## Finding the strain along [001] under uniaxial stress at which TiSi (Pnma) reaches a target transverse strain

The strain along [001] under uniaxial stress is sought at which the transverse strain of TiSi (Pnma) reaches −0.219 %, within 0.030 %. This is answered by calculations with PBE in VASP 6.6.1. Available settings: -1.5, -0.75, +0.75 and +1.5 %. No other settings can be run.

The starting point is −1.5 %. There, 0.344 % is found.

−0.75 % is chosen next. The reason is that the current value is too high and a crystal that is stretched in one direction usually shrinks across it. The run at −0.75 % gives 0.168 %.

From a linear estimate, the target is expected near +0.90 %. So +0.75 % is used, as the closest setting. The result is −0.161 %.

The target is approached but not reached. A run further on, at +1.5 %, gives −0.316 %.

Between +0.75 % and +1.5 %, no further settings are available. The target of −0.219 % falls between their results, but neither is within the tolerance. The closer value, −0.161 %, is given by +0.75 %. By a straight line between the two results, the target would be reached at about +1.03 %.